Using PBE+D4 in VASP, I searched for the thickness of a film with (111) faces at which the band gap of SrF2 (fluorite) equals 6.356 eV, within a tolerance of 0.007 eV. All structures had first been relaxed with PBEsol, and the calculations were made on those. Runs are possible only at the following settings: 6.7, 10, 13.3 and 16.6 Å.

At 10 Å, the first calculation gave 6.431 eV. The result is too high, but a single run cannot indicate the direction. A second run at 13.3 Å gave 6.463 eV. This step went in the wrong direction, so I tried 6.7 Å on the other side. The result was 6.357 eV. As this is within the tolerance, no further runs were needed. The search took three runs in total.

For completeness, the table below gives every run, in the order in which it was carried out.

| thickness (Å) | band gap (eV) |
|---|---|
| 10 | 6.431 |
| 13.3 | 6.463 |
| 6.7 | 6.357 |